This search covers 9 crystals that contain gallium. The target mean nearest-neighbour distance is 2.25 Å, within 0.02 Å. Candidates are calculated one after the other with SevenNet-l3i5 in SevenNet. Each candidate's mean atomic mass is already available:

```
candidate,mean atomic mass (u)
Ga4InAs5 (Imm2),76.8
AlGa3In2N6 (P31m),45.8
ZnAlGaO4 (R3m),32.3
AlGa6As4P3 (R3m),59.9
Nb3Ga (Pm-3n),87.1
LaGaO3 (P6_3/mmc),51.3
AlGa2AsP2 (P3m1),50.5
Ga3AlAs4 (Pmm2),67.0
YSc2GaN4 (R3m),38.1
```

Among crystals that contain gallium, a higher mean atomic mass mostly goes with a larger mean nearest-neighbour distance, according to earlier results. We use this to choose the next candidate.

The first candidate, Ga4InAs5, gives 2.51 Å. The last result is too high, so the search moves to a lower mean atomic mass. AlGa6As4P3 (59.9 u) gives 2.42 Å. This is too high. The next choice is AlGa2AsP2, whose mean atomic mass is lower, at 50.5 u. It gives 2.39 Å. Above the target. Next candidate: YSc2GaN4, with a lower mean atomic mass of 38.1 u. Result: 2.26 Å. This is the crystal we were looking for. No further candidate is needed.